### W (bcc): solving for the pressure at a wanted volume per atom

Calculations with spline MEAM in LAMMPS were used to find the pressure at which the volume per atom of W (bcc) is 15.79 Å³, within 0.02 Å³. Only 0, 2, 4 and 8 GPa can be run, and nothing in between.

At 0 GPa the result is 16.20 Å³.

The value so far is too high. Since pressure lowers the volume per atom, the next setting to try is 2 GPa, which gives 16.10 Å³.

From a linear estimate the target lies at about 8.2 GPa, so next is 8 GPa, the closest available. It gives 15.80 Å³.

The target was 15.79 Å³, and this result is within the tolerance, which ends the search.